Target: density of Al3In2As3P2 (R3m) equal to 4.182 g/cm³, within 0.004 g/cm³. The biaxial strain in the (11-20) plane needed is found from PBEsol calculations in VASP 6.6.1. The available settings are limited to -1.5, -1, -0.5 and 0 %.

The first run is made at 0 %. Result: 4.157 g/cm³. Result so far: too low. It is known that stretching a crystal usually lowers its density. Accordingly, −0.5 % was run next and gave 4.184 g/cm³. This falls within the tolerance, so no further settings were tried. Interpolation between the runs puts the exact value of 4.182 g/cm³ at about −0.463 %.